At what biaxial strain in the (001) plane does the volume per atom of Ge3Sn2 (Cm) reach 28.5 Å³, to within 0.1 Å³? Calculations with PBEsol in SIESTA 5.4.2 answer the question. Any answer has to come from a short list, since runs are available at 0, +0.75, +1.5 and +2.25 % and nowhere in between.

We begin at +2.25 %, which yields 28.8 Å³.
At this point the value is too high. It is well established that stretching a crystal usually gives it more volume, so +1.5 % is the sensible next step. It gives 28.5 Å³.
The result is within the tolerance, so the search finishes after two runs.